**Finding the biaxial strain in the (0001) plane at which Ge3Bi2Te6 (R3m) has the desired mean nearest-neighbour distance**

Calculations with rev-vdW-DF2, run in VASP 6.6.1, are used to find the biaxial strain in the (0001) plane that gives Ge3Bi2Te6 (R3m) a mean nearest-neighbour distance of 2.967 Å within 0.001 Å. The runs are restricted to the settings -0.5, 0, +0.5 and +1 %. Intermediate values cannot be computed.

The first run, at 0 %, gives 2.962 Å. The value obtained is too low. Physically, stretching a crystal usually moves its atoms apart. The search accordingly proceeds to +1 %, with a result of 2.972 Å. By a linear estimate from the last two runs, the target lies near +0.50 %. The closest available setting, +0.5 %, gives 2.967 Å. This is within the tolerance, and the search ends here.